Calculations with r2SCAN in GPAW were performed for one candidate at a time, to identify which of 11 crystals of space group I4/mmm has a density of 6.954 g/cm³ within 0.100 g/cm³.

The mean atomic mass of each candidate, known beforehand, is listed below.

\begin{tabular}{lr}
\hline
candidate & mean atomic mass (u) \\
\hline
CaPd2P2 & 63 \\
SrCo2As2 & 71 \\
BaIr2P2 & 117 \\
Na3ScCl4F2 & 29 \\
LaCo2B2 & 56 \\
SrAg2Ge2 & 90 \\
ZnPb2TeSe2 & 128 \\
Zr2BC2 & 43 \\
Sn4PbTe4S & 122 \\
HfH2 & 60 \\
SrRh2Ge2 & 88 \\
\hline
\end{tabular}

For crystals of space group I4/mmm, earlier results indicate that the density tends to be higher when the mean atomic mass is higher. This was used to select the next candidate. First, SrCo2As2 was calculated. The result is 6.492 g/cm³. To raise the result, a candidate with a higher mean atomic mass was selected: SrAg2Ge2, with 90 u. It gives 6.927 g/cm³. The result matches the target of 6.954 g/cm³ within the tolerance, so this is the crystal sought.